## Pressure as a means of setting the lattice parameter b of Mg3CO (Cmme)

For Mg3CO (Cmme), the question is which pressure brings the lattice parameter b to 7.28 Å, within 0.02 Å. This is answered by calculations with PBE in VASP 6.6.1. Runs are limited to 0, 4, 8 and 16 GPa, and no intermediate settings are available.

The first run, at 0 GPa, gives 7.50 Å. So far the value is too high. It is known that pressure usually shortens the lattice parameters. The search therefore moves to 8 GPa, which gives 7.28 Å. With this, the target of 7.28 Å is met within the tolerance, and the search stops here.